The aim is to establish the share of Al replaced by In for which the maximum atomic spin moment of AlFeCo2 (Heusler) lies within 0.01 μB of 3.00 μB. To this end, runs at several settings were made with r2SCAN in the unnamed code. The available settings are restricted to 0, 33.3, 66.7 and 100 %, and no intermediate values can be computed.

The search begins at 0 %, where the value obtained is 2.95 μB.

The first run used a setting at one end of the available range, and its result was too low. Only settings on one side therefore remain, and the next run uses 66.7 %, which gives 3.05 μB.

A linear estimate from the last two results places the target near 33 %. The run is therefore made at 33.3 %, the closest setting available, and yields 3.00 μB.

The result is thus close enough to the target, and the search is complete after three runs.